### Ca2ScNbO6 (P4/mmm): setting the volume per atom by changing the pressure

At which pressure does the volume per atom of Ca2ScNbO6 (P4/mmm) reach 12.530 Å³, within 0.020 Å³? Calculations with PBEsol in Quantum ESPRESSO 7.5 answer this. Only the values 0, 1.5, 3 and 4.5 GPa can be sampled in the calculations.

The first run, at 0 GPa, gives 12.744 Å³. The value is too high at this point. We moved to 3 GPa, since pressure lowers the volume per atom. The new value is 12.525 Å³.

This is within the tolerance of the target. The search ends here. By interpolation, the value would be exactly 12.530 Å³ at about 2.93 GPa.